The question is which share of Mg replaced by Zn gives Mg2SeS (I-42d) a lattice parameter a of 5.565 Å, within a tolerance of 0.010 Å. Each step is a calculation with r2SCAN, carried out in the unnamed code. Runs are available at 0, 25, 50, 75 and 100 % and at no other settings.

At 50 %, the opening run comes out at 5.680 Å. Since the value is too high and the direction is not yet known, a second run is made at 75 %. It yields 5.600 Å. That moved in the right direction without quite getting there, and a run further on at 100 % gives 5.527 Å. In the end no setting hits the mark. The neighbouring settings 75 % and 100 % give results that bracket the target of 5.565 Å, yet neither falls within the tolerance. The closer of the two is 75 %, at 5.600 Å, and a straight line between the two results would reach the target at roughly 87 %.